The minimum direct gap of crystals of space group R3 and the choice of one crystal to match a target

We searched among 9 crystals of space group R3 for one with a minimum direct gap of 2.10 eV, within 0.08 eV, calculating the minimum direct gap of one candidate at a time with PBEsol in GPAW. Before the search, we gathered the volume per atom of each candidate from earlier calculations:

```
candidate  volume per atom (Å³)
MgTiAs2S6                20.449
Na2ZrMoO6                12.060
MgTiSb2S6                21.532
Si6GeC5                  11.867
Cd6TeSeS4                26.543
MgTiBi2S6                22.136
Cd2SiGeO6                10.876
NaTi2BiO6                11.649
SiGeSn2O6                14.203
```

Earlier data on crystals of space group R3 showed a larger volume per atom mostly paired with a smaller minimum direct gap. The next candidate was chosen with this in mind. For the first candidate, MgTiSb2S6, the calculation gave 0.81 eV. Since the value was below the target, the search moved to a smaller volume per atom with Na2ZrMoO6, at 12.060 Å³, which gave 2.09 eV. This crystal fell within the tolerance, so the search was complete after two runs.